The question is at which share of S replaced by Se the formation energy of FeCo8S8 (Fm-3m) reaches −0.334 eV/atom, within 0.020 eV/atom. This is answered by calculations with PBE in SIESTA 5.4.2. Apart from 0, 37.5, 50, 75 and 100 %, no settings are accessible to the runs.

The first run, at 50 %, gives −0.277 eV/atom. Too high a value is obtained. To find the direction, a further run was made at 100 %, with a result of −0.074 eV/atom. From a straight line through the two most recent results, the target should be met near 36 %. The run was made at 37.5 %, the nearest possible setting, giving −0.322 eV/atom. This falls within the tolerance, so the search is complete after three runs.